## Screening crystals of space group C2/m that contain oxygen for a target Young's modulus

This workflow searches 15 crystals of space group C2/m that contain oxygen for a Young's modulus of 141 GPa, accepting results within 5 GPa. Each candidate is calculated in turn with PBEsol in the unnamed code. The volume per atom of each candidate is known from earlier calculations and is listed below.

| candidate | volume per atom (Å³) |
|---|---|
| Y2InCu3O6 | 14.64 |
| MnH4Cl2O2 | 12.84 |
| Tl2CuAuO2 | 21.27 |
| Y2Ge2O7 | 14.01 |
| MgNb2O6 | 12.32 |
| InCu7O4 | 13.87 |
| CaMg2Hg3O6 | 14.41 |
| YGaO3 | 13.39 |
| Ba6NO3F2 | 21.06 |
| ScGaO3 | 11.72 |
| NbO2 | 13.33 |
| Li3In2CoO6 | 9.97 |
| Lu2Pb2O7 | 16.55 |
| LaGaO3 | 14.81 |
| Cs2CuAuO2 | 27.42 |

For crystals of space group C2/m that contain oxygen, earlier calculations indicate that a lower Young's modulus mostly accompanies a larger volume per atom. The candidates are ranked accordingly.

The calculation for MnH4Cl2O2, the first candidate, yields a Young's modulus of 17 GPa. As the value falls short of the target, a crystal with a smaller volume per atom is chosen next. This is Li3In2CoO6, at 9.97 Å³, and the result is 142 GPa. This is the crystal the search was looking for, so it ends here.